At which pressure does the maximum zone-centre phonon frequency without LO shift of W4Si3Ge5 (Imm2) reach 366.12 cm⁻¹, within 2.00 cm⁻¹? Answered by PET-OMAD-S calculations in UPET. Runs are possible only at 0, 5, 10 and 15 GPa.

Start at 0 GPa, giving 353.92 cm⁻¹. With the first run at an end of the range and its value too low, only one direction is left. Running 5 GPa gives 366.40 cm⁻¹. This meets the target: 5 GPa, with 366.40 cm⁻¹, after two runs. Interpolated between the runs, the setting for exactly 366.12 cm⁻¹ is about 4.89 GPa.